The question addressed here was at which biaxial strain in the (11-20) plane the density of ZrRuP (P-62m) would equal 8.275 g/cm³ to within 0.009 g/cm³. It was answered with PBEsol calculations in VASP. The grid of settings comprised -1, -0.5, 0, +0.5 and +1 % only.

The first run, at +0.5 %, gave 8.234 g/cm³. Because stretching a crystal usually lowers its density, and the result up to that point was too low, 0 % was chosen next. It gave 8.281 g/cm³. This lay close enough to the target of 8.275 g/cm³, and the search stopped after two runs. The setting at which exactly 8.275 g/cm³ would be reached, interpolated between the runs, was about +0.064 %.